### Which number of layers gives HfS2 (CdI2 type) the wanted band gap

We look for the number of layers that brings the band gap of HfS2 (CdI2 type) to 1.04 eV (tolerance 0.01 eV), calculating with LDA in FLEUR MaX-R8.1. The geometries used here were relaxed with PBE+D3(BJ) in a separate step. Only the settings 1, 2, 3 and 4 layers are available for runs.

The first run, at 2 layers, gives 0.95 eV. The value is too low. With a single point the direction is unclear, so we try 4 layers, which gives 0.89 eV. The direction was wrong. On the other side, at 1 layer, the result is 1.04 eV. This is within the tolerance, so the search ends.